# Tuning the band gap of Ga3AlN4 (Pm) by varying the biaxial strain in the (001) plane

The aim of this part was to find the biaxial strain in the (001) plane at which the band gap of Ga3AlN4 (Pm) reached 2.238 eV, within 0.020 eV. To answer this, calculations were run with PBEsol in VASP. For this question, the available settings were -1, 0, +1 and +2 %, and each run used one of these values.

The first setting tried was 0 %, and the result was 2.384 eV. The value was above the target. Since one run could not show the direction, a second run was made at +1 %, which gave 2.235 eV.

As this was close enough to 2.238 eV, the search was finished. By interpolating between the runs, I estimated that exactly 2.238 eV would be reached at about +0.98 %.